This search targets an effective hole mass of 1.193 mₑ, within 0.020 mₑ, for W4Se3S5 (P3m1), varying the biaxial strain in the (0001) plane. All runs use PBE in CP2K 2026.2. Prior to these calculations, the structures were relaxed with PBE+D3(BJ). Runs can be performed at -3, -2, -1 and 0 %, and at no other setting.

Run 1 is made at 0 % and gives 0.941 mₑ. The first run used the extreme setting at one end of the available range, and its value was already too low. Only settings on one side of it could therefore raise the value, and the next run used −1 %, which gave 1.044 mₑ. A linear estimate based on the last two runs points to about −2.4 %, and the nearest available setting, −2 %, yields 1.182 mₑ. The deviation from the target is within the tolerance. The search therefore ends.